Task: find the strain along [110] under uniaxial stress that gave NaF (rock salt) a minimum direct gap of 5.986 eV, to within 0.009 eV. The calculations were done with PBE in ABINIT. Only -2, -1, 0, +1 and +2 % were open to calculation, so the answer had to be chosen from among these values.

At 0 %, the first calculation gave 6.003 eV.

As the first value was too high and its trend unknown, a second run was made at +1 %, which gave 5.959 eV.

No setting met the target. The results for 0 % and +1 %, two neighbouring settings, bracketed 5.986 eV, but both lay outside the tolerance. The nearest was 0 % at 6.003 eV, and linear interpolation between them put the target at roughly +0.4 %.